There are 10 candidates, all crystals of space group P6/mmm. The goal is a Grüneisen parameter of 2.16, with a tolerance of 0.02. Calculations use PBEsol in VASP, one crystal at a time. The Debye temperature of every candidate is known from earlier calculations. It is listed below.

| candidate | elastic Debye temperature (K) |
|---|---|
| YB2 | 800 |
| ZrB2 | 946 |
| CaHg2 | 165 |
| LuB2 | 632 |
| BaPd5 | 280 |
| ScHf3B8 | 790 |
| TiB2 | 1230 |
| YCo3B2 | 631 |
| Ti | 475 |
| HfB2 | 727 |

Earlier results cover crystals of space group P6/mmm. In these, the Grüneisen parameter is mostly smaller where the Debye temperature is higher. The search uses this as a guide.

YCo3B2 is calculated first. It gives 1.56. This undershoots. The search turns to CaHg2, whose Debye temperature is lower at 165 K. The result is 2.17. This is the crystal sought. The search ends.